# Choosing the share of K replaced by Cs for a desired lattice parameter a in K2PO3F (Pnma)

The target is a lattice parameter a of 7.9175 Å for K2PO3F (Pnma), with a tolerance of 0.0300 Å, and the setting to be varied is the share of K replaced by Cs. The calculations are done with PBEsol in VASP. Runs can be carried out only at 0, 50, 75 and 100 %, so the answer has to be found among these settings.

At 0 %, the first run gives a value of 7.5908 Å. With the first run at an extreme setting and its value too low, all remaining choices lay on one side. Of these, 75 % was taken next. Its result was 8.0903 Å. A linear estimate from the last two points puts the target at roughly 49 %. The next run is therefore made at 50 %, the nearest available setting, and gives 7.9206 Å. The value now agrees with the target of 7.9175 Å within the tolerance, and the search is complete after three runs.